The pressure is varied for SiGe (P3m1). The aim is a minimum direct gap of 0.72 eV, with a tolerance of 0.01 eV. VASP 6.6.1 computes each run with SCAN. All structures had been relaxed with PBE before this step. Only the following settings can be computed: 0, 1, 2, 3 and 4 GPa.

A run at 4 GPa comes first. It returns 0.83 eV.

An extreme setting was tried first. The value there is too high. Only one direction is left open. Setting 2 GPa is run next. It yields 0.76 eV.

Draw a straight line through the last two points. It meets the target near 0.9 GPa. At 1 GPa, the closest setting, we get 0.72 eV.

This is within the tolerance. The search ends.

The table lists every run described above, in the order in which it was made.

```
pressure (GPa),minimum direct gap (eV)
4,0.83
2,0.76
1,0.72
```